Which of the crystals of space group P3m1 that contain nitrogen has the required lattice parameter a

The task is to find a crystal with a lattice parameter a of 3.4720 Å, within 0.0200 Å, among 10 crystals of space group P3m1 that contain nitrogen. The lattice parameter a of each candidate is computed separately with PBEsol+D3(BJ) in SIESTA. Known values of the mean atomic mass for the candidates are as follows.

| candidate | mean atomic mass (u) |
|---|---|
| Al3P2N | 26.15 |
| InAlN2 | 42.45 |
| MgSnN2 | 42.76 |
| GaInN2 | 53.14 |
| Ga3P2N | 47.52 |
| MgSiN2 | 20.10 |
| MgGeN2 | 31.24 |
| AlIn5N6 | 57.09 |
| Al2PN | 24.74 |
| In3P2N | 70.07 |

The choice is guided by a trend seen in earlier results for crystals of space group P3m1 that contain nitrogen: a higher mean atomic mass mostly comes with a larger lattice parameter a.

1. The first candidate is GaInN2. Its lattice parameter a comes out as 3.3515 Å.
2. The result falls short of the target. We therefore choose AlIn5N6, whose mean atomic mass is higher (57.09 u), and obtain 3.4612 Å.

The result meets the target of 3.4720 Å, so this is the crystal that was looked for.